The aim is to find the share of Te replaced by S that brings the lattice parameter a of PdTe2 (Pa-3) to 6.00 Å within 0.02 Å. We calculate this with PBE in VASP. We compute this quantity only at 0, 12.5, 62.5, 87.5 and 100 %.

A first calculation at 0 % gives 6.69 Å. The search starts at one end of the range, where the value turns out too high. The remaining settings all lie on one side, and the run with 62.5 % returns 6.24 Å.

A straight line through the last two runs reaches the target at about 96 %. The nearest available setting, 100 %, gives 5.95 Å. Since the results at 62.5 % and 100 % bracket the target, we choose 87.5 %, between them, and obtain 6.07 Å. The results for 87.5 % and 100 % enclose the target of 6.00 Å, but the available settings do not allow a closer approach. The nearest result comes from 100 % and equals 5.95 Å. Linear interpolation gives an estimate of about 95 % for the target.